**Finding a crystal with a given defect formation energy among aluminium vacancies**

Our task is to find, among 12 aluminium vacancies, a crystal with a defect formation energy of 9.56 eV, within 0.40 eV. Each candidate is calculated in turn with SevenNet-0, using SevenNet. Each candidate's outward shift of the neighbours is already available from earlier calculations, and the table below sets these values out.

| candidate | crystal structure | defect | mean outward shift of neighbours (Å) |
|---|---|---|---|
| MgAl2O4 | spinel | Al vacancy, cell of 27 atoms | 0.225 |
| AlGaO3 | R32 | Al vacancy, cell of 39 atoms | 0.184 |
| AlGa2Bi3 | P3m1 | Al vacancy, cell of 23 atoms | -0.301 |
| Al4CuPt | I422 | Al vacancy, cell of 23 atoms | -0.020 |
| AlFe2B2 | Cmmm | Al vacancy, cell of 24 atoms | -0.074 |
| AlN | wurtzite | Al vacancy, cell of 35 atoms | 0.163 |
| Al2Rh | P4/mmm | Al vacancy, cell of 23 atoms | -0.102 |
| Al3NiRh2 | P-3m1 | Al vacancy (8-fold site), cell of 35 atoms | 0.018 |
| Al2CO | P-6m2 | Al vacancy (next to 3 C and 2 O), cell of 31 atoms | 0.087 |
| Al2AsP | R3m | Al vacancy (next to 1 As and 3 P), +1.2% biaxial strain in the (0001) plane, cell of 51 atoms | -0.215 |
| AlInAsP | Cm | Al vacancy (next to 1 As and 3 P), cell of 35 atoms | -0.193 |
| ScAl3O6 | R3 | Al vacancy (site 3 of 3), cell of 39 atoms | 0.200 |

Within aluminium vacancies, earlier results show that a higher defect formation energy is mostly found together with a larger outward shift of the neighbours, and we let this guide the choice.

Our first choice is the Al vacancy in AlGaO3, for which we obtain 11.46 eV. This is too high, so a crystal with a smaller outward shift of the neighbours is chosen next: the Al vacancy in Al2CO, with an outward shift of the neighbours of 0.087 Å. It gives 4.68 eV. A straight line through the last two results puts the target at an outward shift of the neighbours of about 0.157 Å. Of the crystals left, the Al vacancy in AlN comes nearest, with 0.163 Å, and it gives 9.44 eV. That falls within the tolerance, so the search ends here with this crystal after three runs.